The search covers 9 crystals that contain silver and stops at one whose effective electron mass is 0.51 mₑ, within 0.01 mₑ. Calculations use PBE+D3 in CP2K, one candidate per run. These calculations start from structures relaxed with another method, PBE. Earlier calculations provide the band gap for the candidates as follows.

| candidate | band gap (eV) |
|---|---|
| ZnAgP2HO7 (P-1) | 2.602 |
| K2Na3Ag3Se4 (Cm) | 0.932 |
| Ag4I3Cl (Pm-3m) | 0.395 |
| K2Na5AgSe4 (Cm) | 0.964 |
| KNaAg2Se2 (Cm) | 0.477 |
| K4NaAgCl6 (Cmmm) | 2.741 |
| RbAg3O2 (P-3m1) | 1.270 |
| Na2Ag2BrCl3 (Pmm2) | 2.145 |
| Li2Ag2BrCl3 (Pmm2) | 2.033 |

In crystals that contain silver, the effective electron mass is mostly larger when the band gap is larger, as earlier results show. The search uses this trend to pick candidates. First calculated is ZnAgP2HO7. Its effective electron mass comes out as 0.47 mₑ. The result lies below the target. Next is K4NaAgCl6, whose band gap of 2.741 eV is larger, and the calculation gives 0.51 mₑ. The result for K4NaAgCl6, 0.51 mₑ, lies within the tolerance, and the search stops after two runs.